**Finding the pressure that gives GaB5As2N4 (P3m1) a chosen density**

Task: find the pressure at which GaB5As2N4 (P3m1) has a density of 4.17 g/cm³, give or take 0.03 g/cm³. Each run uses rev-vdW-DF2 in VASP. We can only run the calculations at 0, 2, 4 and 8 GPa.

Run one, at 0 GPa, returns 3.99 g/cm³. So far the value is too low. Since pressure raises the density, the search moves to 4 GPa. The result is 4.29 g/cm³. On a straight line through the last two results, the target lies at about 2.4 GPa. At 2 GPa, the nearest available setting, we get 4.16 g/cm³. This is within the tolerance, so the search ends.

The runs above are summarised in the table that follows, in the order in which they were made.

| pressure (GPa) | density (g/cm³) |
|---|---|
| 0 | 3.99 |
| 4 | 4.29 |
| 2 | 4.16 |